For GaInSbN (P3m1), I searched for the biaxial strain in the (0001) plane that gives a volume per atom of 21.9 Å³ within 0.1 Å³, using calculations with MACE-MPA-0 in MACE. Runs were possible only at -3, -2, -1 and 0 %, so I had to choose from these values.

The first calculation was at 0 %, and the result was 22.4 Å³. The value so far was too high. Since stretching a crystal usually gives it more volume, I moved to −1 %, which gave 22.2 Å³.

The value was getting closer but had not reached the target yet. I therefore tried −2 %, a bit further on, which gave 21.9 Å³. Because this result is within the tolerance of the target, I did not need any further runs.